Finding the strain along [100] under uniaxial stress that gives GaTlTeSe (Fmmm) a chosen density

At what strain along [100] under uniaxial stress does the density of GaTlTeSe (Fmmm) come to 6.55 g/cm³, within 0.01 g/cm³? Calculations with PET-OMat-S in UPET answer this. The available settings are limited to -2, -1, 0, +1 and +2 %.

Starting at 0 %, the result is 6.58 g/cm³. Our current value is too high, and stretching a crystal usually lowers its density. The search therefore moves to +2 %, which gives 6.51 g/cm³. A straight line through the last two runs reaches the target at about +0.9 %. The nearest setting available is +1 %, which gives 6.55 g/cm³. The result is close enough to the target, so we are done after three runs.